La3YAl4O12 (Im-3m): adjusting pressure to obtain a required lattice parameter a

This brief records a search for the pressure that brings the lattice parameter a of La3YAl4O12 (Im-3m) to 7.4323 Å, to within 0.0060 Å, using PBEsol as implemented in VASP 6.6.1. Calculations are available only at the following settings: 0, 3, 6 and 12 GPa.

The search begins at 0 GPa, which gives 7.4960 Å. At this stage the result is too high. It is known that pressure usually shortens the lattice parameters. The search therefore moves to 6 GPa, where the value is 7.4290 Å. This lies within the tolerance, and the search ends here.